Let us find, among 9 crystals that contain indium, one whose volume per atom is 13.03 Å³ within 0.50 Å³. We calculate the candidates one by one with LDA in GPAW. To guide the choice, we use the mean atomic mass, which is known for all candidates:

| candidate | structure | mean atomic mass (u) |
|---|---|---|
| GaInP2 | P3m1 | 62 |
| In2BiSb | P-4m2 | 140 |
| AlInAsP | Pmm2 | 62 |
| AlInSbN | P3m1 | 69 |
| YIn | CsCl type | 102 |
| Li2InRh | F-43m | 58 |
| InCuO2 | R-3m | 53 |
| Al2InBiAs2 | P3m1 | 88 |
| In5CuSe8 | F-43m | 91 |

Among crystals that contain indium, a higher mean atomic mass has mostly gone with a larger volume per atom in earlier results, which tells us where to look. Our first calculation is for Al2InBiAs2, and it gives a volume per atom of 26.49 Å³. Too high a result points to a lower mean atomic mass, and InCuO2, at 53 u, is calculated next, yielding 13.19 Å³. So this crystal is the one we were looking for.